For Hf3NbO8 (C222), the share of Hf replaced by V that gives a formation energy of -2.795 eV/atom, within 0.040 eV/atom, is sought here with PBEsol in VASP. Calculations can be carried out only at the following settings: 0, 33.3, 66.7 and 100 %.

The first run, at 0 %, gives -3.334 eV/atom. Because the opening run used the extreme setting and fell short of the target, the remaining options all lie on one side of it. Next in line is 66.7 %, with a result of -2.779 eV/atom.

Here the result falls within the tolerance, which concludes the search. For exactly -2.795 eV/atom, interpolation between runs gives about 64.8 %.